# Identifying a crystal with a required maximum zone-centre phonon frequency without LO shift among crystals that contain arsenic

We sought, among 15 crystals that contain arsenic, a crystal with a maximum zone-centre phonon frequency without LO shift of 193.62 cm⁻¹, within 20.00 cm⁻¹. The maximum zone-centre phonon frequency without LO shift was calculated for one candidate at a time with PET-OMat-S in UPET 0.3.1. The mean atomic mass of each candidate is already known and is listed below.

<table>
<tr><th>candidate</th><th>structure</th><th>mean atomic mass (u)</th></tr>
<tr><td>LiZnAsO4</td><td>I-4</td><td>30.18</td></tr>
<tr><td>AlIn2As2N</td><td>Imm2</td><td>70.08</td></tr>
<tr><td>YGaInAs3</td><td>C2/m</td><td>83.04</td></tr>
<tr><td>In6AsP5</td><td>P3m1</td><td>76.56</td></tr>
<tr><td>In2B2AsN3</td><td>Pmm2</td><td>46.03</td></tr>
<tr><td>InAs</td><td>NiAs type</td><td>94.87</td></tr>
<tr><td>KGeAsCl2</td><td>P-6m2</td><td>51.51</td></tr>
<tr><td>Zn2CdAsP</td><td>P4mm</td><td>69.81</td></tr>
<tr><td>Ga4InAs5</td><td>R3m</td><td>76.83</td></tr>
<tr><td>B3SbAsP</td><td>Cm</td><td>43.35</td></tr>
<tr><td>CoRuAs</td><td>P4/nmm</td><td>78.31</td></tr>
<tr><td>AlCo2Ag2As</td><td>P3m1</td><td>72.58</td></tr>
<tr><td>Al4SbAs3</td><td>Amm2</td><td>56.81</td></tr>
<tr><td>Cu6PtAs</td><td>Fm-3m</td><td>81.41</td></tr>
<tr><td>Al3In2As3P2</td><td>R3m</td><td>59.73</td></tr>
</table>

Previous results for crystals that contain arsenic show a general tendency for the maximum zone-centre phonon frequency without LO shift to be lower when the mean atomic mass is higher, and candidates were chosen with this in mind. The calculation for AlCo2Ag2As, the first candidate, gives 352.83 cm⁻¹. Being above the target, this result points to a higher mean atomic mass. YGaInAs3, with 83.04 u, was therefore calculated next and gives 198.88 cm⁻¹. This is the crystal sought, identified after two runs.